Finding the share of Pb replaced by Zn that gives PbSe (rock salt) the wanted volume per atom

At which share of Pb replaced by Zn does the volume per atom of PbSe (rock salt) come to 27.22 Å³, within 0.50 Å³? We answer this with calculations using r2SCAN in VASP 6.6.1. Calculations were possible only at 0, 25, 50, 75 and 100 %.

The search begins at 100 %, with a result of 18.79 Å³. With the first run at an extreme setting and its value too low, every remaining setting lies on one side of it. Of these, we take 50 % next, and it gives 24.55 Å³. The straight line through the last two points meets the target at roughly 27 %. At 25 %, the closest available setting, the result is 27.20 Å³. That is close enough to the target of 27.22 Å³, and the search stops after three runs.